Screening films that contain sulfur by their electron affinity

Our goal is an electron affinity of 1.709 eV, within 0.100 eV, and the candidates are 12 films that contain sulfur. Each is calculated separately with HSE06@PBE using GPAW 26.7.0. The structures used here were not relaxed with the same method but had been relaxed beforehand with r2SCAN. The band gap of every candidate is already known from earlier calculations, as the following table shows.

```
candidate,crystal structure,film,band gap (eV)
NaBiS2(11-20),R-3m,16.3 Å,2.257
Rb2S(111),antifluorite,9.0 Å,2.625
PbS(11-20),P6_3mc,6.2 Å,1.770
Zn3TeSeS(100),Imm2,6.1 Å,2.397
Cd6TeS5(100),C2,6.3 Å,2.291
Mg2SeS(100),Pmmn,7.5 Å,2.530
BaS(11-20),NiAs type,10.9 Å,2.790
PbSnS2(010),Amm2,8.1 Å,1.721
Li2GePbS4(100),I-42m,13.0 Å,2.780
LaSO(110),Cmce,5.4 Å,3.243
YTlS2(11-20),R-3m,7.9 Å,2.519
Li2S(110),antifluorite,16.1 Å,4.474
```

The choice of candidates is guided by what earlier results show for films that contain sulfur, namely that those with a larger band gap mostly have a smaller electron affinity.

We start with Li2GePbS4(100), for which the calculation gives 4.021 eV. Being above the target, the result points toward a larger band gap, so we calculate Li2S(110) (4.474 eV) and find 1.649 eV. The target is met by Li2S(110), at 1.649 eV. This took two runs.